We look for a crystal among 11 films that contain nitrogen whose electron affinity is 4.32 eV, within 0.05 eV. The electron affinity is calculated with r2SCAN, using the unnamed plane-wave code, for one candidate after the other. For the structure relaxation, PBEsol was used, which is not the method behind the values shown here. The band gap of each candidate is known from earlier calculations and is listed below.

```
candidate         crystal structure                     film  band gap (eV)
Ga3AlN4(010)                     Cm                    4.7 Å           1.87
ScAl2InN4(11-20)               P3m1                    6.6 Å           1.87
Sc3InN4(11-20)                 R-3m                    6.4 Å           1.23
BeInN(001)                     Cmce                    5.0 Å           0.99
SrTaNO2(010)                 Pmc2_1                   17.2 Å           1.97
In4As2PN(11-20)                 R3m                    6.1 Å           0.80
AlGa4N5(10-10)                    –  14 Å, Al at the surface           2.21
Ga2AsN(11-20)                   R3m                    7.1 Å           0.78
In5As3N2(11-20)                 R3m                    7.9 Å           0.59
TiSiN2O(010)                     Cc                    8.7 Å           2.10
Cs2NF(100)                     Imm2                    7.4 Å           0.96
```

The choice of candidate is guided by earlier results for films that contain nitrogen, in which a larger band gap mostly came with a smaller electron affinity.

The first candidate is Sc3InN4(11-20), with an electron affinity of 2.86 eV. That is too low. Moving to a smaller band gap, we take In5As3N2(11-20), whose band gap is 0.59 eV. Its result is 4.52 eV. The linear estimate from the last two results is a band gap of about 0.67 eV. The closest remaining candidate is Ga2AsN(11-20), with 0.78 eV, and it yields 4.34 eV. That is close enough to 4.32 eV, and the search among the crystals is complete.